We want the biaxial strain in the (001) plane at which the volume per atom of SrSiO3 (cubic perovskite) reaches 9.794 Å³, within 0.008 Å³. PBEsol calculations in VASP 6.6.1 answer this. We restrict the search to the settings we can compute, which are -1.5, -1, -0.5 and 0 %.

The first run, at -1 %, gives 9.683 Å³. Physics points the way here: stretching a crystal usually gives it more volume. With the value too low, we pick -0.5 %. The result is 9.735 Å³. The last two runs give a linear estimate of about +0.07 %. We choose 0 %, the closest setting, and find 9.789 Å³. We are within the tolerance now, and the search stops after three runs.

Here are all the runs in order.

| strain (%) | volume per atom (Å³) |
|---|---|
| -1 | 9.683 |
| -0.5 | 9.735 |
| 0 | 9.789 |